Ge (P4_32_12): search over thickness of a hydrogen-capped film with (001) faces for a target minimum direct gap

Target for Ge (P4_32_12): a minimum direct gap of 1.511 eV, within 0.040 eV. I change the thickness of a hydrogen-capped film with (001) faces and calculate each setting with LDA in CP2K. All geometries come from an earlier relaxation with PBEsol. The settings open to me are 5.3, 7, 8.8 and 10.5 Å, and nothing else.

Run 1 at 7 Å: 1.620 eV. The value is above the target. To find out which way to move, I ran 10.5 Å, which gives 1.336 eV.

The results at 7 Å and 10.5 Å bracket the target. I ran 8.8 Å between them and got 1.515 eV. That matches 1.511 eV within tolerance. Done.